We looked for the biaxial strain in the (001) plane at which the density of ZnCuAs (half-Heusler) comes to 6.919 g/cm³, give or take 0.007 g/cm³. All runs were done with PBEsol in GPAW. Runs exist for -2, -1, 0, +1 and +2 % and for no other settings.

Starting at 0 %, we get 6.882 g/cm³. The value so far is too low. Since stretching a crystal usually lowers its density, the next setting to try is -1 %, which gives 6.907 g/cm³. Since the last step helped but not enough, we push on to -2 %, which gives 6.940 g/cm³. The search ends without a match. The target of 6.919 g/cm³ falls between the results for -2 % and -1 %, two neighbouring settings, and neither comes close enough. The nearest is -1 % at 6.907 g/cm³, and a linear estimate puts the target at about -1.4 %.